The question here is which of 9 crystals with the rock-salt structure that contain phosphorus has a formation energy of -0.3796 eV/atom, within 0.0800 eV/atom. The formation energy is calculated for one candidate at a time with PBEsol in Quantum ESPRESSO 7.5.

The table below lists the volume per atom of each candidate, taken from earlier calculations.

```
candidate,volume per atom (Å³)
YP,21.96
GaP,16.43
NbP,15.80
BP,9.87
MoP,14.69
CrP,13.56
SnP,20.96
WP,14.88
LaP,26.70
```

Within crystals with the rock-salt structure that contain phosphorus, earlier results show that the formation energy is mostly lower where the volume per atom is larger. This tendency guides the selection.

For MoP, the first candidate, the formation energy comes out as -0.0622 eV/atom. Next comes GaP, chosen for its larger volume per atom of 16.43 Å³ because the last result was too high, and it yields -0.0653 eV/atom. The result is too high, so the next candidate should have a larger volume per atom: SnP, at 20.96 Å³, which gives -0.0817 eV/atom. To bring the value down, the next candidate is YP, whose volume per atom is larger at 21.96 Å³. The result is -1.6868 eV/atom. After four runs, the search ends without a match. Going by the results so far and the rule that guided the search, the wanted crystal should have a volume per atom between 20.96 Å³ and 21.96 Å³, yet none of the untried candidates falls in that range. The closest result was that of SnP, with -0.0817 eV/atom.